Which share of As replaced by Sb gives InAs (zinc blende) a lattice parameter a of 6.32 Å within 0.02 Å? Runs with PET-OMat-S in UPET answer this. The available settings are limited to 0, 25, 50, 75 and 100 %.

At 50 %: 6.42 Å.

Too high, direction unknown from one run. Second run at 75 % gives 6.53 Å.

By a straight line through the last two runs, the target lies at about 27 %. Run at 25 %, the nearest available: 6.31 Å.

The search is complete after three runs, as this result lies within tolerance.